Calculations with PET-MAD-S 1.6 in UPET were run for ZrZnP (P-62m) to find the strain along [0001] under uniaxial stress giving a volume per atom of 16.04 Å³, within 0.01 Å³. Only the settings -1.2, 0, +1.2 and +2.4 % were accessible to the calculations.

A first run was made at 0 %. It gave 15.90 Å³. The value at that point was too low. Since stretching a crystal usually gives it more volume, the next run used +2.4 %, which gave 16.04 Å³. This was close enough to the target, and we stopped the search at that point.